This section searches 8 films with (001) faces for an ionisation energy of 5.4 eV within 0.1 eV, calculating one candidate at a time with LDA in GPAW. Structural relaxation preceded the calculations and was carried out with PBEsol.

The following table lists the candidates together with their band gap, taken from earlier calculations.

```
candidate	crystal structure	film	band gap (eV)
Zr3Hf2O10(001)	–	8 Å, Hf at the surface	3.09
AgCl(001)	rock salt	16.3 Å	0.71
Ga2O3(001)	C2/m	11.3 Å	1.12
RbHgSe(001)	–	7 Å, Rb at the surface	0.92
PtI2(001)	P2_1/c	6.7 Å	0.33
MgZnO2(001)	–	12 Å, Zn at the surface	1.18
KF(001)	rock salt	5.3 Å	5.34
SnF2(001)	P4_12_12	10.2 Å	2.78
```

In earlier results for films with (001) faces, the band gap and the ionisation energy mostly rise together, a larger band gap corresponding to a higher ionisation energy. This trend directs the search. The first candidate is AgCl(001), whose ionisation energy comes out as 5.6 eV. The value lies above the target. Choosing a smaller band gap, the next candidate is PtI2(001) at 0.33 eV, giving 5.5 eV. This crystal is therefore the one sought, and the search ends.